Using PBEsol in the unnamed plane-wave code, we search for the biaxial strain in the plane normal to [001] at which the band gap of SiO2 (rutile) equals 5.7 eV, give or take 0.1 eV. Calculations are available only at -3, -1.8, -0.6 and 0 %, so the answer has to be one of these settings.

A first calculation at 0 % yields 5.3 eV. Too low at the outermost setting: the remaining candidates all lie on one side. Moving to -0.6 %, we obtain 5.5 eV.

The last step went the right way but not far enough, so we move on to -1.8 %. It gives 5.7 eV. We have thus reached 5.7 eV within the tolerance, and the search finishes here.